We go through 9 point defects in crystals that contain vanadium one at a time, computing the change in volume per atom with r2SCAN+SOC in the unnamed plane-wave code, until one lands within 0.2 % of 1.3 %. Earlier calculations supply the distance to the site's neighbours of the candidates. They appear in the following table.

```
candidate,crystal structure,defect,mean distance to neighbours (Å)
ZrV2,cubic Laves,12.5% Hf,3.04
LuVO4,I4_1/a,6.25% Se,2.25
V3Ge,Pm-3n,"As-doped, cell of 32 atoms",2.64
V3Si,Pm-3n,"Ga-doped, cell of 32 atoms",2.67
TaV2,cubic Laves,"W-doped, cell of 24 atoms",2.95
VAg3Te4,P-43m,12.5% Bi,2.79
VIr3,Cu3Au type,"Ti-doped, cell of 32 atoms",2.72
VSiC2,P3m1,12.5% Bi,2.30
VB2,P6/mmm,"Hf-doped, cell of 24 atoms",2.36
```

The choice follows a trend from earlier results: in point defects in crystals that contain vanadium, the distance to the site's neighbours and change in volume per atom mostly move in opposite directions, so a larger distance to the site's neighbours points to a smaller change in volume per atom.

We begin the search at As-doped V3Ge, which yields -0.2 %. We need a higher value and turn to VSiC2 with 12.5% Bi, with a smaller distance to the site's neighbours of 2.30 Å. It returns 3.8 %. Above target, so a larger distance to the site's neighbours is next: Hf-doped VB2 (2.36 Å) gives 3.8 %. The search stops here after three runs. The results so far and the search rule put the wanted distance to the site's neighbours between 2.36 Å and 2.64 Å, but none of the untried candidates falls in that range. The closest result is -0.2 % for As-doped V3Ge.